Search for a target longitudinal speed of sound among crystals of space group P3m1

For 15 crystals of space group P3m1, the question is which one reaches a longitudinal speed of sound of 3.31 km/s within 0.10 km/s. One candidate after another is calculated with PET-OMat-S, using UPET 0.3.1.

Each candidate's mean atomic mass, known beforehand, is given in the following table.

| candidate | mean atomic mass (u) |
|---|---|
| LiAlS2 | 24.5 |
| Ge11Pb5 | 114.7 |
| CdHgTeS | 118.2 |
| InB2AsP2 | 45.6 |
| In2AuPd2 | 127.9 |
| Si3GeSnC3 | 39.0 |
| CoNiPt | 104.2 |
| MgCd5Se4S2 | 80.5 |
| Al6PN5 | 21.9 |
| Al3GaIn2As6 | 69.2 |
| LiNiSeS | 44.2 |
| Cd2SeS | 84.0 |
| TiCo8W3 | 89.2 |
| Mg2Zn2SeS3 | 44.3 |
| ZrMo2CN2 | 53.9 |

Guided by earlier results for crystals of space group P3m1, in which a higher mean atomic mass mostly came with a lower longitudinal speed of sound, the search picks its candidates accordingly.

Calculation begins with ZrMo2CN2, which gives 6.79 km/s. This is too high, so a crystal with a higher mean atomic mass comes next: In2AuPd2, whose mean atomic mass is 127.9 u. It gives 3.39 km/s. Since its value falls within the tolerance, this crystal is the one sought.